# Choosing the strain along [0001] under uniaxial stress that gives CoNi4Si10 (R-3m) a target volume per atom

At which strain along [0001] under uniaxial stress does CoNi4Si10 (R-3m) reach a volume per atom of 12.57 Å³, within 0.01 Å³? This is answered with LDA calculations in SIESTA. Only the settings -1.5, -0.75, 0, +0.75 and +1.5 % are available for calculation.

Run 1 is at 0 % and gives 12.67 Å³. The last result was too high. The relevant physical fact is that stretching a crystal usually gives it more volume. Accordingly, -1.5 % was chosen next. This run gave 12.57 Å³. This result matches the target of 12.57 Å³ within the tolerance. The search ends here, after two runs.